## Setting the volume per atom of Ba2TaBiO6 (Fm-3m) by strain along [111] under uniaxial stress

For Ba2TaBiO6 (Fm-3m), the strain along [111] under uniaxial stress is sought that brings the volume per atom to 16.02 Å³, within 0.01 Å³, using PET-MAD-S 1.6 calculations in UPET. The accessible settings are limited to 0, +1, +2 and +3 %.

Starting at 0 %, the value is 15.89 Å³. It is known that stretching a crystal usually gives it more volume. The value so far is too low, so the search continues with +2 %, which yields 15.97 Å³. Drawing a straight line through the last two points puts the target near +3.2 %. At +3 %, the nearest available setting, the value is 16.02 Å³. That result meets the target of 16.02 Å³ within the tolerance. The search stops after three runs.